# The effective electron mass across crystals that contain scandium and a match to the target

I went looking among 11 crystals that contain scandium for one with an effective electron mass of 0.70 mₑ (tolerance 0.06 mₑ), running FLEUR with WC on one candidate after another. The crystal structures I started from were relaxed with PBE.

Earlier calculations give the band gap for each candidate, as follows:

```
candidate  structure  band gap (eV)
Y6ScInN8        P2/m           0.46
Sc3AlO6           R3           4.31
Sc2O3           R-3c           4.13
ScAl2GaN4       P3m1           2.73
Sc2AlGaO6         R3           4.46
Sc2InBN4        P3m1           1.04
ScBiO3           R3c           3.05
YScAlInN4       Pmm2           1.34
YScIn2N4        Pmm2           1.25
ScInO3           R3c           2.65
Y2ScInN4      I4/mmm           0.44
```

The choice was guided by earlier results on crystals that contain scandium: those with a larger band gap mostly also have a larger effective electron mass.

The first candidate was ScAl2GaN4. Its effective electron mass is 0.26 mₑ. That was too low. I tried Sc2O3 next, with a band gap of 4.13 eV, which is larger, and found 1.68 mₑ. A linear estimate from the two latest results gives a band gap near 3.16 eV. I picked ScBiO3, whose band gap of 3.05 eV is closest, and found 0.70 mₑ. So this is the crystal I was looking for, and I stopped after three runs.